Which of 12 films with (001) faces that contain sulfur has an electron affinity of 2.2 eV, within 0.1 eV? To find out, the electron affinity is calculated with HSE06@PBE in GPAW, one candidate at a time. The atomic positions and cell shapes were taken from r2SCAN relaxations done beforehand.

The table shows the band gap for every candidate, taken from earlier calculations.

```
candidate       crystal structure    film  band gap (eV)
Pb4TeSe2S(001)               C2/m  14.2 Å          1.642
CsGaS2(001)                  C2/c  11.0 Å          3.823
BaMoS4(001)                I4_1/a   8.1 Å          2.397
ZnS(001)                 P4_2/mnm   7.6 Å          3.763
MgS(001)                rock salt  10.4 Å          4.001
RuS2(001)                    Pnnm  19.8 Å          0.957
PbS(001)                rock salt   5.9 Å          2.300
Na3SbS4(001)                I-43m   7.1 Å          3.309
AlGaS3(001)                  C2/m  13.5 Å          2.649
Li2SO4(001)                P2_1/c   7.9 Å          7.446
Na4ZnCdS4(001)               I222  10.9 Å          3.141
SnS2(001)                   Fd-3m   5.2 Å          2.224
```

Among films with (001) faces that contain sulfur, a larger band gap has mostly gone with a smaller electron affinity in earlier results, and the search uses this to pick candidates.

Calculated first, RuS2(001) yields an electron affinity of 4.5 eV. The value is above the target, so the next choice is MgS(001), with a larger band gap of 4.001 eV, and it gives 2.2 eV. The value lies within the tolerance, which makes this crystal the answer to the search.